Here we search for the share of Ca replaced by Sr that brings the density of Ca4InBi (P4mm) to 4.064 g/cm³, to within 0.050 g/cm³. Each trial is a calculation with PET-OMat-S in UPET 0.3.1. Only 0, 37.5, 50, 87.5 and 100 % are available as settings for the runs, and any answer must be chosen from among them.

Our first calculation, at 100 %, yields 4.515 g/cm³. Since the first run sat at the edge of the available settings and its value was too high, all remaining candidates lie on one side. Of these, 50 % comes next, and it gives 4.243 g/cm³. The last two runs define a straight line that crosses the target at around 17 %. At 0 %, the closest setting to that, the result is 3.905 g/cm³. A linear estimate from the last two runs points to roughly 24 %. The nearest setting we can use is 37.5 %, which gives 4.169 g/cm³. No setting hits the target 4.064 g/cm³ within the tolerance. It lies between the results for 0 % and 37.5 %, two neighbouring settings, and 37.5 % is the nearer of them, with 4.169 g/cm³. A straight line between those two results would meet the target at about 23 %.